We search 11 crystals of space group P3m1 for one with a minimum direct gap of 1.96 eV to within 0.10 eV, running PBE+rVV10L calculations in VASP one candidate at a time.

The table below lists the volume per atom for every candidate, taken from earlier calculations.

| candidate | volume per atom (Å³) |
|---|---|
| Mo2TeSeS2 | 20.52 |
| Mo2TeSe3 | 21.87 |
| YAlInN3 | 11.99 |
| Ga3InTe4 | 32.29 |
| Mo2Te3Se | 24.23 |
| YScInN3 | 12.96 |
| ScAlN2 | 12.50 |
| SiC | 10.46 |
| AlBN2 | 8.31 |
| Si5Ge3 | 21.49 |
| PtSnS4 | 21.66 |

Among crystals of space group P3m1, a larger volume per atom has mostly gone with a smaller minimum direct gap in earlier results, which helps us decide what to try. The search begins with Mo2TeSe3, which gives 1.05 eV. The value falls short, so we look for a smaller volume per atom. Mo2TeSeS2 has 20.52 Å³ and gives 1.20 eV. With the result below the target, the next choice is YScInN3, which has a smaller volume per atom of 12.96 Å³. Its result is 2.02 eV. That matches the target of 1.96 eV, so this is the crystal we were looking for, found after three runs.